Selecting one of the crystals of space group Pnma by its formation energy

Among 11 crystals of space group Pnma, we look for one with a formation energy of -2.442 eV/atom within 0.090 eV/atom. The formation energy is calculated for one candidate at a time with PBE+U in VASP.

The mean atomic mass of each candidate is already known and is listed below.

| candidate | mean atomic mass (u) |
|---|---|
| GdDyPt | 172 |
| GdTlO2 | 98 |
| FeCoGeO4 | 36 |
| EuGaBi4 | 176 |
| KMnCrO4 | 30 |
| YNiBO4 | 32 |
| NaMnPO4 | 25 |
| MnFeCO4 | 27 |
| Gd2AuAsP2 | 108 |
| CsMnPO4 | 40 |
| EuAl2Sb4 | 99 |

For crystals of space group Pnma, earlier results link the mean atomic mass to the formation energy. Those with a higher mean atomic mass mostly have a higher formation energy. The search makes use of this trend. The first candidate is GdDyPt, with a formation energy of -0.882 eV/atom. Since the value is too high, GdTlO2 is taken next for its lower mean atomic mass of 98 u. The result is -2.504 eV/atom. The result agrees with the target of -2.442 eV/atom within the tolerance. This crystal is the one looked for.